The goal is to find the biaxial strain in the (0001) plane that gives MgBi (WC type) a mean nearest-neighbour distance of 3.110 Å, within 0.001 Å. Calculations with PET-OMAD-S in UPET 0.3.1 are used for this. The set of possible settings is -2, -1, 0, +1 and +2 %, and no others can be run.

I started at 0 %. This gives 3.103 Å. So far the value is too low. A single run cannot show the direction. The next run is at +2 %. It gives 3.099 Å. The direction of the last step was wrong. A run on the other side, at -2 %, gives 3.123 Å. The target is bracketed by the runs at -2 % and 0 %. A run in between, at -1 %, gives 3.111 Å. This is within the tolerance. The search is complete. Interpolation between the runs suggests that 3.110 Å is reached exactly at about -0.87 %.